Crystals with the cubic perovskite structure: screening for a given bulk modulus

Among 14 crystals with the cubic perovskite structure, I wanted one with a bulk modulus of 166.02 GPa, to within 6.00 GPa. The bulk modulus was calculated with PET-OMat-S in UPET 0.3.1 for one candidate at a time.

The mean nearest-neighbour distance of each candidate is already known from earlier calculations, and I list it in the table below.

| candidate | mean nearest-neighbour distance (Å) |
|---|---|
| SrNbO3 | 2.214 |
| RbCuF3 | 2.241 |
| BaCrO3 | 2.156 |
| CaTiO3 | 2.105 |
| CsCaCl3 | 2.961 |
| BaRuO3 | 2.193 |
| SmAgO3 | 2.195 |
| NdNiO3 | 2.069 |
| RbHgBr3 | 3.058 |
| CsPbBr3 | 3.252 |
| CrPbO3 | 2.114 |
| KGeI3 | 3.225 |
| KNbH3 | 2.196 |
| RbBiO3 | 2.349 |

In earlier results for crystals with the cubic perovskite structure, the bulk modulus is mostly lower when the mean nearest-neighbour distance is larger. This trend guides the choice.

1. For CsCaCl3, the first one I calculated, the bulk modulus is 23.95 GPa.
2. To bring the value up I chose NdNiO3, with a smaller mean nearest-neighbour distance (2.069 Å). It gives 163.36 GPa.

That matches the target of 166.02 GPa within the tolerance, so this crystal is the one, found after two runs.